Calculations with PBEsol in Quantum ESPRESSO are carried out at several settings of shear strain between [11-20] and [0001] in order to determine where the mean nearest-neighbour distance of WN (WC type) reaches 2.167 Å, within 0.002 Å. The set of admissible settings is restricted to 0, +1.8, +3.6 and +5.4 %.

The search begins at 0 %, where the result is 2.183 Å. At the extreme setting used first, the computed value is too high. The remaining settings lie on a single side, and +3.6 % is taken next. It gives 2.151 Å.

The straight line through the two latest results crosses the target at about +1.8 %. Accordingly, the next run is made at +1.8 %, the closest available setting. It gives 2.167 Å. This value agrees with the target of 2.167 Å within the tolerance, so no further run is required.